Finding the biaxial strain in the (001) plane that gives LaIn5Ir (P4/mmm) the wanted mean nearest-neighbour distance

The target is a mean nearest-neighbour distance of 2.936 Å for LaIn5Ir (P4/mmm), within 0.001 Å, and the setting to be found is the biaxial strain in the (001) plane. All runs use PET-MAD-S 1.6 in UPET. Calculations can be run only at the following settings: -0.8, 0, +0.8 and +1.6 %.

At 0 %, the first calculation gives 2.928 Å.

With the result too low, the choice of the next setting follows from the fact that stretching a crystal usually moves its atoms apart. Running +0.8 % gives 2.936 Å.

That is within the accepted range of the target, so the search finishes here.